### Adjusting biaxial strain in the (11-20) plane to reach a chosen in-plane stress in CdSe (wurtzite)

Here the biaxial strain in the (11-20) plane is varied until the calculated in-plane stress of CdSe (wurtzite) lies within 0.10 GPa of -0.68 GPa. All runs use bond-order in LAMMPS. The available settings are -1.6, -0.8, +0.8 and +1.6 %, and runs at any other setting are not possible.

Starting at -1.6 %, the workflow obtains -1.41 GPa.

It is known that more stretching needs more tensile stress. With the value so far too low, the workflow continues on the side this indicates and calculates -0.8 %, which yields -0.66 GPa.

This meets the target within the allowed tolerance, and the search ends with two runs in total.

If the results are interpolated, exactly -0.68 GPa corresponds to a setting of about -0.821 %.